## Finding the strain along [001] under uniaxial stress that gives SiO2 (P4_12_12) a target maximum zone-centre phonon frequency without LO shift

This search asks at which strain along [001] under uniaxial stress the maximum zone-centre phonon frequency without LO shift of SiO2 (P4_12_12) reaches 1175.67 cm⁻¹, within 1.00 cm⁻¹. SevenNet-l3i5 calculations in SevenNet answer it. For this question, the data set offers runs at -2, -1, 0, +1 and +2 % and nowhere else.

A first run at 0 % returns 1172.67 cm⁻¹. That is too low, and one run does not show which way to go, so a second run follows at +2 %. It gives 1182.65 cm⁻¹. A straight line through the two latest runs hits the target at roughly +0.6 %. At +1 %, the nearest available setting, the result is 1177.74 cm⁻¹. Between 0 % and +1 % the result passes the target of 1175.67 cm⁻¹, but both values stay outside the tolerance and no further setting is available. The best result is 1177.74 cm⁻¹, at +1 %. A straight line through the two results reaches the target at about +0.6 %.